The aim is to find the pressure at which the volume per atom of Hf3Nb2WN6 (Cmmm) equals 10.90 Å³ to within 0.04 Å³. I use PET-MAD-S 1.6 calculations carried out with UPET. For this question I was limited to 0, 5, 10 and 20 GPa.

I begin at 0 GPa, where I find 11.11 Å³. At this point my result was too high. It is known that pressure lowers the volume per atom, so the next setting I chose was 10 GPa, and it yielded 10.69 Å³. Drawing a straight line through the two most recent results, I place the target at about 5.0 GPa. The calculation at 5 GPa, the closest setting available, yields 10.89 Å³. This matches the target of 10.90 Å³ within the tolerance, so I stopped the search after three runs.